Question: at which number of layers does the ionisation energy of PbI2 (Cmce) reach 6.109 eV, within 0.010 eV? Answered by calculations with LDA in GPAW. Structural relaxation was done separately, with rev-vdW-DF2. Given: calculations can be carried out at 1, 2, 3 and 4 layers and at no intermediate or further setting.

At 4 layers, the first run gives 6.072 eV.

The starting setting was at one end of the range, and it fell short. Hence only settings on the opposite side are left, and 3 layers is tried next, giving 6.102 eV. This is close enough to the target, and the search ends here after two runs.